The target is a lattice parameter a of 5.4253 Å (within 0.0040 Å) for CoNiPd2Ge4 (Pm). Calculations with LDA in the unnamed code locate the required pressure. We considered exclusively the values 0, 3, 6, 9 and 12 GPa.

Starting from 0 GPa, the result is 5.5028 Å.

At this stage the result is too high. It is known that pressure usually shortens the lattice parameters. The search therefore moves to 3 GPa, which yields 5.4813 Å.

A straight line through the last two runs reaches the target near 10.8 GPa. The nearest available setting, 12 GPa, gives 5.4240 Å.

The search ends at 12 GPa with 5.4240 Å, after three runs.